Finding the right ionisation energy among sheets that contain hafnium

Which of 11 sheets that contain hafnium has an ionisation energy of 6.01 eV, within 0.04 eV? We calculate the ionisation energy for one candidate at a time with HSE06@PBE in GPAW 26.7.0. All calculations start from structures that had already been relaxed with PBE+D3(BJ). From earlier calculations, we have the following values of band gap for the candidates.

| candidate | form | band gap (eV) |
|---|---|---|
| Zr2HfS6 | 2 layers | 1.984 |
| ZrHf2SeS5 | 2 layers | 1.720 |
| ZrHf2S6 | 4 layers | 1.928 |
| Hf3Se5S | single layer | 1.377 |
| ZrHfO4 | 2 layers | 6.304 |
| Zr2HfSe6 | single layer | 1.221 |
| HfSn3Se8 | single layer | 0.895 |
| ZrHf2Se3S3 | 3 layers | 1.399 |
| Zr3HfSe8 | 3 layers | 1.054 |
| HfSe2 | 5 layers | 1.126 |
| ZrHfSeS3 | single layer | 1.714 |

The choice is guided by earlier results for sheets that contain hafnium: those whose band gap is larger mostly have an ionisation energy that is higher.

Starting with Zr3HfSe8, the calculation gives 5.91 eV. With the result below the target, we try Zr2HfSe6, whose band gap of 1.221 eV is larger. Its result is 5.92 eV. That is too low, so we turn to a crystal with a larger band gap: Hf3Se5S, whose band gap is 1.377 eV. It gives 6.02 eV. So this crystal is the one sought, found in three runs.